Using UPET with PET-MAD-S 1.6, we search for the biaxial strain in the (010) plane giving WMoN2 (Pmc2_1) a mean nearest-neighbour distance of 2.1625 Å, within 0.0009 Å. Any run has to use one of -2.4, -1.6, -0.8 and 0 %.

We start at 0 % and obtain 2.1734 Å. It is known that stretching a crystal usually moves its atoms apart. As the current value is too high, the search moves to −0.8 % and obtains 2.1680 Å. The linear estimate from the last two runs is about −1.61 %. At −1.6 %, the nearest setting available, the result is 2.1625 Å. The target of 2.1625 Å is thus met within the tolerance after three runs.

For reference, all runs appear in the following table in order of execution.

| strain (%) | mean nearest-neighbour distance (Å) |
|---|---|
| 0 | 2.1734 |
| −0.8 | 2.1680 |
| −1.6 | 2.1625 |